### Ti (hcp): the maximum zone-centre phonon frequency without LO shift as a function of the biaxial strain in the (10-10) plane

At which biaxial strain in the (10-10) plane does the maximum zone-centre phonon frequency without LO shift of Ti (hcp) reach 211.0 cm⁻¹, within 4.0 cm⁻¹? Calculations with AM05 in VASP 6.6.1 are used to find out. Calculations are available only at -2.4, -1.2, 0, +1.2 and +2.4 %.

At 0 %, the starting point, the result is 195.0 cm⁻¹.

This is too low, and one run does not show which direction to take. A second run at -1.2 % gives 212.5 cm⁻¹. The search ends here, after two runs. The result is within the tolerance.